## Selection among crystals that contain zinc by minimum direct gap

Which of 13 crystals that contain zinc has a minimum direct gap of 3.3 eV within 0.1 eV? Candidates are calculated one at a time with PBE0@PBE in GPAW 26.7.0. Structural relaxation was done separately, with PBEsol, prior to these calculations.

For guidance, the already known mean atomic mass of the candidates is tabulated below.

<table>
<tr><th>candidate</th><th>structure</th><th>mean atomic mass (u)</th></tr>
<tr><td>ZnCd3HgTe5</td><td>Cm</td><td>124.12</td></tr>
<tr><td>MgZn2AsP</td><td>P3m1</td><td>52.19</td></tr>
<tr><td>MgZnSe2</td><td>R3m</td><td>61.91</td></tr>
<tr><td>MgZnTe2</td><td>R3m</td><td>86.22</td></tr>
<tr><td>Na2ZnSe2</td><td>Ibam</td><td>53.86</td></tr>
<tr><td>Zn4Se3S</td><td>Pm</td><td>66.31</td></tr>
<tr><td>MgZn2SeS2</td><td>P3m1</td><td>49.69</td></tr>
<tr><td>Zn2GeO3</td><td>P6_3mc</td><td>41.90</td></tr>
<tr><td>MgZn5O6</td><td>R3</td><td>37.27</td></tr>
<tr><td>ZnCdSe2</td><td>P3m1</td><td>83.93</td></tr>
<tr><td>Zn4TeS3</td><td>P3m1</td><td>60.66</td></tr>
<tr><td>ZnCd3Te4</td><td>P-43m</td><td>114.13</td></tr>
<tr><td>ZnCd3Sn2O8</td><td>Pm</td><td>54.86</td></tr>
</table>

Guide for crystals that contain zinc: a higher mean atomic mass mostly means a smaller minimum direct gap, according to earlier results.

The first candidate is Na2ZnSe2, with a minimum direct gap of 3.5 eV. The result is above the target, so the next candidate has a higher mean atomic mass: MgZnSe2, at 61.91 u. It gives 3.3 eV. This crystal meets the target of 3.3 eV within tolerance. The search ends after two runs.